Finding the share of Ge replaced by Si at which Ge3N4 (P6_3/m) reaches a given lattice parameter a

We searched for the share of Ge replaced by Si that brings the lattice parameter a of Ge3N4 (P6_3/m) to 8.08 Å within 0.02 Å, using PET-OMat-S+D3(BJ) in UPET. Runs are available only at 0, 33.3, 66.7, 83.3 and 100 %.

The first run, at 33.3 %, gives 7.94 Å. That is too low, and one run does not show which way to go, so a second run follows at 66.7 %. It gives 7.79 Å. A linear estimate from the last two runs puts the target at about 2 %, so we run the closest setting, 0 %, and get 8.08 Å. This lies close enough to the target of 8.08 Å, and the search is complete after three runs.